Locating a prescribed band gap within a set of crystals of 6 elements

We seek a crystal with a band gap of 1.822 eV, within 0.080 eV, among 10 crystals of 6 elements. Each candidate is calculated in turn with PBEsol, using VASP 6.6.1. The mean atomic mass of each candidate needs no new calculation. It is given in the table below.

```
candidate         structure  mean atomic mass (u)
Ta2NbWMo2C3N3            Cm                  75.7
CuAg2Se2C3SN3            Cm                  45.6
MgZnHg6Te6SeS           R3m                 135.6
AlGa2InSb2AsP            Cm                  78.8
Al2GaInSb2AsP            Cm                  73.5
ZrTiFe2Pb2Bi2O12         C2                  63.8
BaSnC2S2N2Cl2            Pm                  44.3
CsKAgBiI4Br2          I-4m2                 115.6
CuAg2SeC3S2N3            Cm                  41.7
Mg5Cd2Hg3TeSeS8          Pm                  70.6
```

In crystals of 6 elements, the band gap and the mean atomic mass have mostly varied in opposite directions in earlier results. The search relies on this tendency when choosing candidates.

The first candidate is BaSnC2S2N2Cl2. Its band gap comes out as 2.484 eV.

The value exceeds the target, so the search moves to a higher mean atomic mass. The next candidate, Mg5Cd2Hg3TeSeS8, has 70.6 u. It yields 0.305 eV.

Drawing a straight line through the two latest results gives a mean atomic mass of roughly 52.3 u. Among those left, CuAg2Se2C3SN3 lies nearest, at 45.6 u. It yields 1.801 eV.

It meets the target of 1.822 eV within the tolerance. The search ends after three runs.